### Search over share of In replaced by Al for a given volume per atom of In (I4/mmm)

For In (I4/mmm), the volume per atom depends on the share of In replaced by Al. Runs with r2SCAN in the unnamed plane-wave code find the share of In replaced by Al that gives 21.52 Å³, within 0.50 Å³. Only the settings 0, 25, 50, 75 and 100 % can be computed.

The search starts at 0 %. The result is 26.22 Å³. The first run used a setting at one end of the range. Its value was too high. Only settings on one side remain. The next run uses 25 %. It gives 23.99 Å³. A linear estimate from the last two runs gives about 53 %. The run is made at 50 %, the nearest setting. Result: 21.29 Å³. This matches 21.52 Å³ within the tolerance. The search stops after three runs.